We sought to identify which of 17 crystals that contain zinc has an effective hole mass of 0.859 mₑ, to within 0.070 mₑ, by calculating the effective hole mass of one candidate at a time with PBE in CP2K. All calculations were carried out on structures relaxed beforehand with PBEsol.

The band gap of each candidate, as obtained in earlier calculations, appears in the table below.

| candidate | structure | band gap (eV) |
|---|---|---|
| Zn4Cd3Se3S4 | R3m | 0.772 |
| Mg2Zn3S5 | R3m | 2.343 |
| Zn5SeS4 | R3m | 1.631 |
| CaZnCd2O4 | P3m1 | 0.504 |
| MgZnSn2O6 | R3 | 1.960 |
| Mn2ZnCdTe4 | Cm | 0.316 |
| La2ZnSiO6 | P4/mmm | 0.615 |
| Mg2ZnO3 | I4/mmm | 2.360 |
| Mg2ZnCdW4O16 | C2 | 3.138 |
| MgZnCd2O4 | Pm | 0.538 |
| Mg3Zn2O5 | R-3m | 2.829 |
| MgZn5O6 | R3 | 1.141 |
| MgZn4O5 | P3m1 | 0.971 |
| La2ZnSnO6 | P4/mmm | 0.877 |
| Mg3ZnO4 | C2/m | 3.168 |
| Zn2TeSe | P2 | 0.489 |
| MgZn3Si4N8 | P1 | 3.518 |

In previous work on crystals that contain zinc, crystals with a larger band gap were found for the most part to have a larger effective hole mass. This observation informed the order in which candidates were examined.

1. Mg2Zn3S5 was calculated first, with an effective hole mass of 0.522 mₑ.
2. Since the value was too low, Mg2ZnCdW4O16 was calculated next, its band gap of 3.138 eV being larger. The result was 2.264 mₑ.
3. Linear estimation from the two most recent results points to a band gap of about 2.497 eV. Among the remaining crystals, Mg2ZnO3, with 2.360 eV, is closest and gave 0.833 mₑ.

This crystal thus satisfies the target of 0.859 mₑ and concludes the search.